The task is to find, among 13 crystals of four elements, one whose effective hole mass is 0.255 mₑ to within 0.050 mₑ. Each candidate is calculated in turn with LDA in GPAW. From earlier calculations we already know the band gap of every candidate. These values are collected in the following table.

```
candidate           band gap (eV)
Al2GaInP4 (P-42m)            1.45
W2Te2SeS (P3m1)              0.34
Al2Cu2Se3S (C2)              1.18
CaMg2C3N6 (C2/m)             3.63
RbKH4N2 (Pm)                 2.12
SiGe2SnO8 (C2/m)             2.15
Ca2TaAlO6 (I4/m)             4.02
ZnCdHgS3 (Imm2)              0.57
HfPbBi2O6 (R3)               2.05
ZnCu2SiSe4 (I-42m)           0.42
AlGaAsP (P3m1)               1.08
Ca4SiIBr3 (P-43m)            0.38
ZnBeTeSe (P3m1)              1.34
```

We can be guided by a trend seen before in crystals of four elements: those with a larger band gap mostly have a larger effective hole mass. A calculation for CaMg2C3N6 comes first and yields 1.030 mₑ. Since the value is too high, we look for a smaller band gap. HfPbBi2O6, at 2.05 eV, gives 0.856 mₑ. Too high. We therefore choose ZnCdHgS3, whose band gap is smaller (0.57 eV), and find 0.187 mₑ. The value falls short, which points to a crystal with a larger band gap. For AlGaAsP (band gap 1.08 eV) the calculation yields 0.207 mₑ. This crystal meets the requirement, and we stop here after four runs.